Runs with LDA in Quantum ESPRESSO search for the biaxial strain in the (001) plane that brings the mean nearest-neighbour distance of Nb (bcc) to 2.8139 Å, within 0.0010 Å. Runs are possible only at 0, +0.8, +1.6 and +2.4 %.

A first calculation at +0.8 % returns 2.8181 Å.

The value so far is too high. Since stretching a crystal usually moves its atoms apart, the next setting is 0 %. It gives 2.8110 Å.

Between 0 % and +0.8 %, two neighbouring settings, the result passes 2.8139 Å. Neither is close enough. 0 % is nearest, with 2.8110 Å. By a straight line, the target would be reached at about +0.33 %.